Crystals of space group P-43m with a specified shear modulus

Problem: which of 13 crystals of space group P-43m has a shear modulus of 47 GPa within 5 GPa? The shear modulus is calculated one candidate at a time with PBEsol in Quantum ESPRESSO 7.5. Known mean nearest-neighbour distance of the candidates (earlier calculations):

| candidate | mean nearest-neighbour distance (Å) |
|---|---|
| Li4Zn4PN3 | 2.18 |
| GaAl3As4 | 2.46 |
| Zn4SeS3 | 2.34 |
| AlIn3N4 | 2.01 |
| Sn3P4 | 2.54 |
| Mg4Ag4Sb3As | 2.75 |
| Na2Cd3Te4 | 2.90 |
| Hf3TiNi4Si4 | 2.44 |
| SiSn3C4 | 2.02 |
| Ga3InN4 | 1.98 |
| Si3SnC4 | 1.94 |
| B4AsN3 | 1.69 |
| Be4Te3S | 2.26 |

For crystals of space group P-43m, earlier results indicate that the shear modulus is mostly lower where the mean nearest-neighbour distance is larger. The search uses this as a guide. The first candidate is Mg4Ag4Sb3As, with a shear modulus of 17 GPa. Since the value lies below the target, Sn3P4 is chosen for its smaller mean nearest-neighbour distance of 2.54 Å. It yields 29 GPa. From a straight line through the two latest results, the mean nearest-neighbour distance sought is about 2.23 Å, so Be4Te3S, whose mean nearest-neighbour distance of 2.26 Å is nearest among those remaining, is calculated next. It gives 46 GPa. This crystal is the one sought, and the search ends after three runs.